## Minimum optical phonon frequency across a set of crystals of space group Pm

This section looks for a minimum optical phonon frequency of 95.16 cm⁻¹, to within 3.00 cm⁻¹, among 14 crystals of space group Pm. The minimum optical phonon frequency of each candidate is computed separately with PET-OMat-S in UPET 0.3.1. Values of the bulk modulus for all candidates were available from earlier calculations and are collected below.

| candidate | bulk modulus (GPa) |
|---|---|
| NiAg2Sn | 83 |
| Zn6Te3Se2S | 49 |
| HfCoIr2Si4 | 135 |
| AlNi2Cu3 | 152 |
| PdPt3Ge4 | 137 |
| Ti2W2Si3Ge | 157 |
| Zr3TiAl3Si | 108 |
| Zn3Ni3Ge2 | 120 |
| NiPtRu6Si4 | 237 |
| PdRu3Ge4 | 164 |
| Fe3Co4Pd | 180 |
| Zr3HfSi3Ge | 136 |
| TaNbN2 | 292 |
| CoNi2RuGe4 | 150 |

Earlier results for crystals of space group Pm show that those with a higher bulk modulus mostly have a higher minimum optical phonon frequency. This trend guides the choice of candidates. A first calculation for AlNi2Cu3 gives 58.90 cm⁻¹. Being below the target, this calls for a higher bulk modulus. NiPtRu6Si4, at 237 GPa, gives 93.20 cm⁻¹. The crystal matches the target value 95.16 cm⁻¹ within the tolerance, which ends the search.